**Finding a crystal with a chosen band gap among crystals that contain lead**

This entry searches 13 crystals that contain lead for a band gap of 1.927 eV. A deviation of 0.100 eV is accepted. Each candidate is calculated in turn with PBE in Quantum ESPRESSO.

Earlier calculations provide the mean nearest-neighbour distance for all candidates. The table gives them.

| candidate | mean nearest-neighbour distance (Å) |
|---|---|
| SiPb (zinc blende) | 2.7200 |
| TiSnPb2O6 (Fm-3m) | 2.1604 |
| Li4PbSe2I2 (P4/mmm) | 2.6999 |
| Pt3Pb2TeS (R3m) | 2.5657 |
| Ta2Pb2O7 (Fd-3m) | 2.1050 |
| HfPb4O6 (R-3c) | 2.2813 |
| ScPb2BiO6 (Fm-3m) | 2.2577 |
| PbAs2O6 (P-31m) | 1.9604 |
| Sr2HfPbO6 (Pmm2) | 2.1869 |
| BaSrPb2 (Amm2) | 3.3710 |
| Nb2PbO6 (R3) | 1.9718 |
| InPb (CsCl type) | 3.3856 |
| RbPbBr3 (cubic perovskite) | 3.2400 |

Earlier results for crystals that contain lead show a trend. Those with a larger mean nearest-neighbour distance mostly have a smaller band gap. This guides the choice of candidate.

For HfPb4O6, the first candidate, the band gap is 1.587 eV. This is below the target. The next candidate should have a smaller mean nearest-neighbour distance. The choice is Ta2Pb2O7 (2.1050 Å), which gives 1.673 eV. The value is too low. The search moves to a smaller mean nearest-neighbour distance. For Nb2PbO6, with 1.9718 Å, the result is 2.769 eV. The search ends without a match. The results so far and the rule that guided the search place the wanted mean nearest-neighbour distance between 1.9718 Å and 2.1050 Å. No untried candidate has a mean nearest-neighbour distance in that range. The closest result was that of Ta2Pb2O7, at 1.673 eV.